The aim is to find the biaxial strain in the (001) plane at which the strain normal to the plane of K2AuAs (Cmcm) reaches -1.6 %, within 0.2 %. This is determined by calculations with PBEsol in VASP 6.6.1. Calculations are available only at -2, -1, +1 and +2 %.

At -2 %, the first calculation yielded 1.9 %.

Because a crystal that is stretched in a plane usually gets thinner across it, a result that is too high indicates on which side the next setting lies. +1 % was therefore run, giving -0.8 %.

Joining the last two results by a straight line puts the target at roughly +1.9 %. At +2 %, the nearest available setting, the result was -1.6 %.

With this result inside the tolerance, the search was concluded after three runs.